### Selecting by volume per atom from a set of crystals that contain antimony

Among 11 crystals that contain antimony, one with a volume per atom of 25.93 Å³, within 0.40 Å³, is to be found. Candidates are calculated one by one with PBEsol in VASP 6.6.1. The mean atomic mass is already known for every candidate, as listed below.

<table>
<tr><th>candidate</th><th>mean atomic mass (u)</th></tr>
<tr><td>Al4Sb3As (P-43m)</td><td>68.52</td></tr>
<tr><td>In4Sb2AsP (P222_1)</td><td>101.09</td></tr>
<tr><td>Al2SbAs (P-3m1)</td><td>62.66</td></tr>
<tr><td>CdSnSbBr (Pmmn)</td><td>108.20</td></tr>
<tr><td>AlGa3InSbAs4 (Cm)</td><td>77.24</td></tr>
<tr><td>MgCuSb (half-Heusler)</td><td>69.87</td></tr>
<tr><td>AgSbTeSe (I-4m2)</td><td>109.05</td></tr>
<tr><td>Sb6Se5C5 (Cm)</td><td>74.09</td></tr>
<tr><td>InB5Sb4As2 (P3m1)</td><td>67.15</td></tr>
<tr><td>In3CuSb2S2 (P-4m2)</td><td>89.46</td></tr>
<tr><td>ErSbO4 (I-4m2)</td><td>58.84</td></tr>
</table>

We can be guided by a trend seen before in crystals that contain antimony: those with a higher mean atomic mass mostly have a larger volume per atom.

Our first choice is Al4Sb3As, which gives 27.63 Å³. We are above the target, so we move to ErSbO4, with a lower mean atomic mass of 58.84 u. Its result is 14.77 Å³. From a straight line through the last two results we estimate a mean atomic mass of 67.24 u. The nearest candidate left is InB5Sb4As2, with 67.15 u, giving 18.61 Å³. After three runs, the search ends without finding the crystal. The rule we followed and the values already computed point to a mean atomic mass somewhere between 67.15 u and 68.52 u. None of the remaining candidates lies in that window. Of all the results, that of Al4Sb3As came closest, at 27.63 Å³.